Calculations with MACE-MPA-0 in MACE 0.3.16 determine the volume per atom of 12 crystals of three elements, one at a time, until one comes to 22.84 Å³, within 0.50 Å³.

The mean atomic mass is already known for each candidate:

```
candidate          mean atomic mass (u)
Mg5CdO6 (P4/mmm)                  27.49
Cr2CdS4 (spinel)                  49.23
BaSrO2 (P-6m2)                    64.24
Ce2ZrO6 (P-3m1)                   51.94
Al2CoCu (P2/m)                    44.11
TiVO4 (Pmmm)                      27.13
Mg5ZnS6 (P4/mmm)                  31.61
AlFe3H (Pm-3m)                    39.11
YInS2 (R3m)                       66.96
Al2Ni5Cu (I4/mmm)                 51.37
Si5Ge6Sn (Cm)                     57.91
Zn7CdO8 (P3m1)                    43.63
```

Among crystals of three elements, a higher mean atomic mass has mostly gone with a larger volume per atom in earlier results. The search uses this to pick the next candidate. The search starts with Zn7CdO8, which gives 12.92 Å³. Too low, so the search moves to a higher mean atomic mass. YInS2, with 66.96 u, gives 26.25 Å³. A straight line through the last two results puts the target at a mean atomic mass of about 60.99 u. Si5Ge6Sn comes nearest among those left, at 57.91 u, and gives 22.76 Å³. This is the crystal that was looked for, and the search ends.